# The thickness of a film with (0001) faces that gives In3Ni2 (P-3m1) a chosen density of states near the Fermi level

For In3Ni2 (P-3m1), the aim is to locate the thickness of a film with (0001) faces at which the density of states near the Fermi level equals 0.45 states/eV per atom within 0.01 states/eV per atom. The runs below were done with PBE in SIESTA. The crystal structures used here had been relaxed beforehand with PBEsol. Calculations for this entry are available only at 5.3, 10.6, 15.9 and 21.1 Å.

Starting at 21.1 Å, the calculation gives 0.32 states/eV per atom.

The opening run sat at the end of the available range and fell short of the target. Only one direction is left to try, so 10.6 Å follows, with a result of 0.45 states/eV per atom. The value is close enough to the target of 0.45 states/eV per atom, which ends the search after two runs.